Which of 11 crystals that contain platinum has a shear modulus of 85.14 GPa, within 2.00 GPa? Candidates were calculated one at a time using SevenNet-l3i5 in SevenNet 0.13.0. Previously calculated volumes per atom of the candidates are listed below.

```
candidate,structure,volume per atom (Å³)
LaPt2Si2,I4/mmm,18.6
Fe2Pd3Pt3,Fmm2,14.7
FeNiPt2,P-6m2,13.6
Pt2SiGe3,Pn-3m,17.6
Ti2CuPt,P4/mmm,15.2
Al4Co3Pt,P4/mmm,12.3
FeNi2Pt,P-6m2,12.6
PtRuO4,Cmmm,11.2
ZrPt3,Cu3Au type,16.7
FePd2Pt,Fmmm,14.6
Fe3Pt2,P4/mmm,13.5
```

Among crystals that contain platinum, earlier data showed volume per atom and shear modulus mostly moving in opposite directions: a larger volume per atom usually meant a lower shear modulus. Candidates were picked accordingly. Run one was done for FeNi2Pt and gave 65.62 GPa. The value was below the target. PtRuO4 followed, with a smaller volume per atom of 11.2 Å³, and yielded 83.91 GPa. The requirement was met, and no further crystals were examined.